**Locating the biaxial strain in the (001) plane that sets the strain normal to the plane of Ba4Zr3HfO12 (Im-3m)**

We sought the biaxial strain in the (001) plane at which the strain normal to the plane of Ba4Zr3HfO12 (Im-3m) reaches 0.555 %, within 0.100 %, using LDA calculations in VASP. Runs can be performed at -2, -1, +1 and +2 %, and at no other setting.

We started at +1 % and obtained −0.484 %. So far the result is too low. It is known that a crystal that is stretched in a plane usually gets thinner across it. The search therefore moves to −1 %. There the value is 0.515 %. This lies within the tolerance of the target value. No further runs are needed.